The aim is to find the thickness of a film with (111) faces at which HgPt3 (Cu3Au type) has a density of states near the Fermi level of 1.025 states/eV per atom, within 0.020 states/eV per atom. The runs were made with optB88-vdW in CP2K. The crystal structures had been relaxed with r2SCAN before these calculations. Runs are possible at 4.6, 6.9, 9.2 and 11.5 Å, and not at any setting in between.

The first run, at 9.2 Å, gives 1.073 states/eV per atom. This lies above the target. To see which way the value moves, a second run is made at 6.9 Å, which gives 1.112 states/eV per atom. The change went the wrong way. A run at 11.5 Å, on the other side, follows and gives 1.013 states/eV per atom. The target, 1.025 states/eV per atom, is reached within the tolerance, so the search ends.